For In3TeSeS (Cm), the pressure is to be found at which the minimum direct gap comes to 0.520 eV, with a tolerance of 0.010 eV. The runs are done with TPSS in VASP 6.6.1. Prior to these calculations, the structures were relaxed with r2SCAN+D3(BJ). Runs may be carried out at 0, 1.5, 3 and 4.5 GPa, and at no other settings.

First, 0 GPa is tried. This gives 0.677 eV.

Too high a value was returned by the first run, made at an extreme setting. This left settings on a single side, of which 1.5 GPa was taken next. It gave 0.523 eV.

With this, the target of 0.520 eV is met within the tolerance, and the search is ended.